**A target minimum direct gap among crystals that contain carbon**

Let's search 9 crystals that contain carbon for one whose minimum direct gap comes to 9.002 eV, within 0.300 eV, calculating one candidate at a time with DD-r2SCANH in VASP. For the structures, we used ones already relaxed with r2SCAN+rVV10, a separate method from the one used here.

What we have to start with is the mean atomic mass of each one:

| candidate | structure | mean atomic mass (u) |
|---|---|---|
| CuCNO | Cm | 26 |
| NaCNO | Cm | 16 |
| HCCl2 | P2_1/c | 21 |
| CO2 | Cmce | 15 |
| Se2C | Pa-3 | 57 |
| CO2 | rutile | 15 |
| CO2 | Pbcn | 15 |
| AgCNO | Cm | 37 |
| ZnH6C2 | P2_1/c | 11 |

Because earlier results for crystals that contain carbon show a higher mean atomic mass mostly paired with a smaller minimum direct gap, the mean atomic mass guides which candidate to try.

Starting with CO2 (Pbcn), we get a minimum direct gap of 11.870 eV. The value is too high. A crystal with a higher mean atomic mass is taken next, CuCNO (26 u), and gives 5.350 eV. Drawing a straight line through these two points, the target falls near a mean atomic mass of 20 u. Closest among the remaining crystals is HCCl2 (21 u), which gives 8.840 eV. This is the crystal that meets 9.002 eV, and we stop.